We sought the crystal among 10 crystals that contain hafnium whose formation energy is −3.00 eV/atom, within 0.07 eV/atom. The formation energy was calculated for one candidate at a time with PBEsol in Quantum ESPRESSO 7.5. The volume per atom of each candidate is known from earlier calculations and is listed below.

```
candidate	structure	volume per atom (Å³)
CaHfZnIr	F-43m	18.291
ZrHfSe4	I-4m2	25.410
Hf3CN2	C2/m	11.669
Zr5Hf2N7	C2/m	11.671
HfSiO4	I4_1md	10.184
Hf3NbN4	Pmmm	11.164
HfNiPb	half-Heusler	19.214
SrHfSb2Te2	P4mm	27.601
HfAlPd	half-Heusler	19.294
CaHfPd10	P6/mmm	16.984
```

The search is guided by a trend seen in earlier results for crystals that contain hafnium. In these, a larger volume per atom is mostly accompanied by a higher formation energy.

The first calculation, for SrHfSb2Te2, gave −0.78 eV/atom.

With the result above the target, we turned to Zr5Hf2N7, whose volume per atom of 11.671 Å³ is smaller. It yielded −1.97 eV/atom.

To lower the result, the next candidate needed a smaller volume per atom. HfSiO4, with 10.184 Å³, gave −3.04 eV/atom.

The target was reached with HfSiO4, at −3.04 eV/atom.